Screening crystals that contain copper for a target density

Among 12 crystals that contain copper, we look for one with a density within 0.200 g/cm³ of 6.427 g/cm³. Calculations with LDA in SIESTA are run for one candidate at a time. Each candidate's mean atomic mass is already available, as the table shows.

| candidate | structure | mean atomic mass (u) |
|---|---|---|
| HfTiCuSb3 | Pmm2 | 109.2 |
| Nb3Cu2TeS6 | Amm2 | 60.5 |
| Al2Cu | antifluorite | 39.2 |
| CuPt | Amm2 | 129.3 |
| Ca3Cu2Cl2O4 | I4/mmm | 34.7 |
| LiCuPbN2 | P-4m2 | 61.1 |
| Cu2S | P4_32_12 | 53.1 |
| Al6NiCu4Ru | P2/m | 48.0 |
| NiCu3 | R-3m | 62.3 |
| Zr2Ti2CuAg | P4mm | 74.9 |
| CuAuSn2 | P-3m1 | 124.5 |
| CuAu2Br2Cl | P3m1 | 108.8 |

In crystals that contain copper, as earlier results show, the density is mostly higher where the mean atomic mass is higher. This points to which candidate to take.

The first candidate is CuPt, with a density of 15.668 g/cm³.

Since the value is too high, we choose Al2Cu, whose mean atomic mass is lower, at 39.2 u. Its result is 4.232 g/cm³.

From a straight line through the two latest results, we expect the target near a mean atomic mass of 56.5 u. The nearest remaining candidate is Cu2S, with 53.1 u, which gives 6.390 g/cm³.

Its value matches the target of 6.427 g/cm³ within the tolerance, and the search stops after three runs.